Our target is a lattice parameter a of 5.519 Å for PtWSe4 (P2/m), within 0.007 Å. We vary the pressure and calculate each setting with rVV10 in the unnamed plane-wave code. At present the workflow accepts just the settings 0, 0.5, 1 and 1.5 GPa.

At 0 GPa, the first calculation yields 5.648 Å. The last run leaves the value too high. It is known that pressure usually shortens the lattice parameters. Accordingly, the next run takes 1 GPa, giving 5.554 Å. Drawing a straight line through the last two results, we expect the target at about 1.37 GPa. The closest setting we can use is 1.5 GPa, which gives 5.516 Å. This is within the tolerance, so the search ends.